## The minimum direct gap of crystals that contain selenium and the search for a target value

A minimum direct gap of 1.60 eV, within 0.03 eV, is the target. The 9 candidates are crystals that contain selenium, and each is calculated individually with rVV10 in Quantum ESPRESSO.

The table below gives the known mean atomic mass for every candidate.

| candidate | structure | mean atomic mass (u) |
|---|---|---|
| Sc2Ge2Se2S3 | P3m1 | 54.4 |
| Pb4TeSeS2 | Pm | 137.4 |
| Ge4TeSeS2 | Pm | 70.2 |
| SeC | P2_13 | 45.5 |
| Ge2SeS | Pmn2_1 | 64.1 |
| CrSe2 | P6_3/mmc | 70.0 |
| PbAs2Te2Se2 | R-3m | 110.0 |
| GeSb2Te2Se2 | R3m | 104.2 |
| Ge2SeS | Pmc2_1 | 64.1 |

Within crystals that contain selenium, earlier results show a trend. Those whose mean atomic mass is higher mostly have a minimum direct gap that is smaller. This trend guides which candidate is taken next. Beginning with GeSb2Te2Se2, the calculated minimum direct gap is 0.40 eV. A result that is too low calls for a lower mean atomic mass. The candidate SeC has 45.5 u. It yields 1.60 eV. With this result, the target of 1.60 eV is met within the tolerance. The crystal sought has thus been found.